**Finding the biaxial strain in its plane that gives LaYGeI2 (single layer) a chosen band gap**

Suppose we need the band gap of LaYGeI2 (single layer) to be 0.274 eV, within 0.010 eV. We find the biaxial strain in its plane that achieves this by calculating with LDA (VWN) in FLEUR at one setting after another. Before these calculations, the structures had been relaxed with another method, PBE. Only a fixed set of settings is available for the runs, namely -1.5, -0.75, 0, +0.75 and +1.5 %.

Our first calculation is at 0 %. The result is 0.303 eV.

The value is above the target. With only one point we cannot yet say in which direction to move, so we try -1.5 % next and get 0.197 eV.

The last two runs define a straight line, and it meets the target at about -0.41 %. Since -0.75 % is the nearest setting we can use, we run there and find 0.253 eV.

Here the search stops without success. Settings -0.75 % and 0 % sit next to each other, and their results fall on either side of 0.274 eV, but neither is close enough. The nearer one is -0.75 %, which gave 0.253 eV. Drawing a straight line between the two results puts the target at roughly -0.43 %.